Which of 10 crystals of space group Cmmm has a maximum zone-centre phonon frequency without LO shift of 187.7 cm⁻¹, within 20.0 cm⁻¹? To find out, we calculate the maximum zone-centre phonon frequency without LO shift of one candidate after another with PET-MAD-S 1.6 in UPET 0.3.1. The table below gives the mean nearest-neighbour distance of the candidates, as obtained in earlier calculations.

| candidate | mean nearest-neighbour distance (Å) |
|---|---|
| TaMo | 2.77 |
| ZrNbMo2N4 | 2.20 |
| Al2CuRu | 2.55 |
| TaW3 | 2.74 |
| NbNF | 2.05 |
| Ta3NbC4 | 2.22 |
| NbAsF | 2.30 |
| ThVB4 | 2.02 |
| ZrHf3N4 | 2.26 |
| Ca3BeF8 | 2.07 |

The choice of candidates is guided by earlier results for crystals of space group Cmmm, in which a larger mean nearest-neighbour distance mostly came with a lower maximum zone-centre phonon frequency without LO shift.

The first candidate is NbAsF, and its maximum zone-centre phonon frequency without LO shift comes out as 466.5 cm⁻¹.

This is too high, so a crystal with a larger mean nearest-neighbour distance is next: Al2CuRu, whose mean nearest-neighbour distance is 2.55 Å. It gives 436.9 cm⁻¹.

To bring the value down, we go to a larger mean nearest-neighbour distance. The candidate TaMo, at 2.77 Å, gives 187.8 cm⁻¹.

This crystal is the one sought, and the search ends with three runs in total.